Using PBEsol in VASP, we searched for the pressure at which the lattice parameter c of Ba2Zr3PbO9 (P4/mmm) equalled 12.52 Å within 0.01 Å. The available settings were 0, 2.5, 5, 7.5 and 10 GPa, and no calculations were made between or beyond them.

The search started with a run at 7.5 GPa, which gave 12.35 Å. Given a value that was too low, and given that pressure usually shortens the lattice parameters, the search moved to 5 GPa. The calculation returned 12.40 Å.

From the last two runs, a linear estimate put the target at about -1.0 GPa. The nearest setting we could use was 0 GPa. It gave 12.52 Å. The result was close enough to 12.52 Å, within the tolerance, and the search stopped here.